This record follows a search for the biaxial strain in the (001) plane that brings the in-plane stress of CdF2 (rutile) to -2.31 GPa, within 0.20 GPa. All runs used PBEsol in VASP 6.6.1. Keep in mind that runs exist for -2.4, -1.2, +1.2 and +2.4 % only.

The first run, at +1.2 %, gives 1.06 GPa. Given that the value is too high and that more stretching needs more tensile stress, the appropriate next setting is -2.4 %. It yields -2.21 GPa. Since this is within the tolerance, the search is complete.